The question was at which biaxial strain in the (0001) plane the volume per atom of Mo2Te2SeS (P3m1) reaches 21.9 Å³, to within 0.1 Å³. I've tried to answer it with rev-vdW-DF2 calculations in Quantum ESPRESSO. The set-up only allows runs at -2, -1, 0, +1 and +2 %, so I can't check any intermediate values.

A first calculation at 0 % came out at 22.2 Å³.

So far the value had come out too high. As stretching a crystal usually gives it more volume, the sensible next step was -1 %, and that run gave 21.9 Å³.

That falls within the tolerance, so no further runs were needed.